**Pressure required for a target volume per atom in B6PN5 (R32)**

We want to find the pressure that brings the volume per atom of B6PN5 (R32) to 9.11 Å³, within 0.06 Å³. The volume per atom is calculated with GFN1-xTB, using tblite. Calculations can be run only at the following settings: 0, 1, 2 and 4 GPa.

Starting at 2 GPa, the calculation gives 9.49 Å³. So far the result is too high. It is known that pressure lowers the volume per atom, and this points to 4 GPa as the next setting. That run gives 9.10 Å³. That is within the accepted range of the target, so the search finishes here. Interpolation between the runs puts the exact value of 9.11 Å³ at about 3.95 GPa.